Our target is a volume per atom of 16.987 Å³ for AlB2As3 (P3m1), within 0.040 Å³. We vary the biaxial strain in the (0001) plane and calculate each setting with r2SCAN+rVV10 in the unnamed code. Runs are available at -0.8, 0, +0.8 and +1.6 % and at no other setting, so the answer must be one of these.

We begin at 0 %, which gives 17.194 Å³.

The last value is too high, and stretching a crystal usually gives it more volume. So we step to −0.8 %, where the calculation returns 16.976 Å³. The result matches 16.987 Å³ within the tolerance, which ends the search.